We search 8 crystals of space group P2_1/m for one with a band gap of 0.393 eV to within 0.020 eV, running LDA (VWN) calculations in FLEUR MaX-R8.1 one candidate at a time. The geometries used here come from an earlier relaxation with rev-vdW-DF2.

Below, each candidate is listed with its mean atomic mass, which we already know.

```
candidate  mean atomic mass (u)
GeSnTeSe                  99.48
GeSnS2                    63.86
ZnSnO2                    54.02
Sn2SeS                    87.11
Ge2TeSe                   87.96
CdSnO2                    65.78
MoTe2                    117.05
SnPb2O3                   96.85
```

Earlier results give us a hint for crystals of space group P2_1/m. Those whose mean atomic mass is higher mostly have a band gap that is smaller, so we pick candidates with that in mind.

The first candidate is SnPb2O3, with a band gap of 0.475 eV.

With the result above the target, the next choice is GeSnTeSe, which has a higher mean atomic mass of 99.48 u. Its result is 0.393 eV.

With this result within the tolerance, we have found our crystal after two runs in total.